To find which of 13 crystals of space group Pm comes within 0.040 mₑ of an effective hole mass of 0.339 mₑ, I ran LDA in VASP for one candidate at a time.

Previous calculations provide the band gap for all candidates, as follows:

```json
[
  {"candidate": "YAlGa2P4", "band gap (eV)": 0.81},
  {"candidate": "Zn8Cd2Te5Se4S", "band gap (eV)": 0.40},
  {"candidate": "Si2GeN4", "band gap (eV)": 3.74},
  {"candidate": "AlIn7As2P6", "band gap (eV)": 0.56},
  {"candidate": "W4Se5S3", "band gap (eV)": 0.80},
  {"candidate": "Si5GeN8", "band gap (eV)": 4.07},
  {"candidate": "Mg3Zn5S8", "band gap (eV)": 2.35},
  {"candidate": "SnH5CI2BrN2", "band gap (eV)": 0.43},
  {"candidate": "Al7GaAs8", "band gap (eV)": 1.30},
  {"candidate": "YAlGa2As4", "band gap (eV)": 0.41},
  {"candidate": "YAlGa2N4", "band gap (eV)": 1.72},
  {"candidate": "Ga3AlN4", "band gap (eV)": 2.60},
  {"candidate": "MgZnCd4Se3S3", "band gap (eV)": 0.97}
]
```

The choice of candidates rests on earlier results for crystals of space group Pm: those with a larger band gap mostly have a larger effective hole mass.

YAlGa2P4 comes first. The calculation gives 0.806 mₑ. Above the target. YAlGa2As4 has a smaller band gap, 0.41 eV, and gives 0.707 mₑ. Too high. I moved to a smaller band gap with Zn8Cd2Te5Se4S (0.40 eV), which gives 0.220 mₑ. After three runs, I have stopped the search with nothing found. The results and the search rule put the band gap of the wanted crystal between 0.40 eV and 0.41 eV, with 0.339 mₑ as the aim, but no candidate left untried lies in that interval. The closest was Zn8Cd2Te5Se4S, with 0.220 mₑ.